For MnCoGe (P6_3/mmc), the question is which biaxial strain in the (0001) plane gives a mean nearest-neighbour distance of 2.409 Å, to within 0.002 Å. It is answered with PBEsol calculations in Quantum ESPRESSO. Calculations are restricted to -2, -1, 0, +1 and +2 %, with no values in between.

First run: 2.387 Å at 0 %. Because stretching a crystal usually moves its atoms apart, a value that is too low points towards +1 %. That setting yields 2.398 Å.

A linear estimate from the last two runs puts the target near +2.0 %. The closest setting available, +2 %, gives 2.409 Å. That meets the target of 2.409 Å within the tolerance, and the search stops after three runs.